LiGaSe2 (R3m): adjusting the thickness of a film with (11-20) faces to set the band gap

The question is at which thickness of a film with (11-20) faces the band gap of LiGaSe2 (R3m) reaches 2.4 eV, within 0.1 eV. I answered it with LDA calculations in VASP 6.6.1. Before these calculations, the structures had been relaxed with PBE. Calculations can only be done at 4.1, 6.1, 8.1 and 10.1 Å.

Starting at 10.1 Å, the result is 0.9 eV. The first result, taken at the outermost setting, was under the target. The search can only move one way from there, so 6.1 Å followed, giving 1.3 eV. The direction was right, but the step was too small. Going further to 4.1 Å gives 2.4 eV. That meets the target within the tolerance, and the search ends there.